## Which biaxial strain in the (110) plane gives SrF2 (fluorite) the minimum direct gap we want?

For SrF2 (fluorite), which biaxial strain in the (110) plane gives a minimum direct gap of 6.903 eV, within 0.008 eV? I find out by running PBEsol calculations in Elk. You can choose among -1.5, -0.75, 0, +0.75 and +1.5 %, since these are the settings at which runs can be done.

I begin with 0 %, which yields 6.970 eV. The value is above the target. With a single run I cannot tell the direction, so I try -1.5 % next and get 7.005 eV. The result moved the wrong way, so I turn around and run at +1.5 %. I get 6.845 eV. I fit a straight line to the last two runs and read off about +0.41 %. The run at +0.75 %, the nearest available setting, gives 6.908 eV. The result lies within the tolerance, so I am done after four runs.

The following table gathers the runs described above, listed in the order I ran them.

| strain (%) | minimum direct gap (eV) |
|---|---|
| 0 | 6.970 |
| -1.5 | 7.005 |
| 1.5 | 6.845 |
| 0.75 | 6.908 |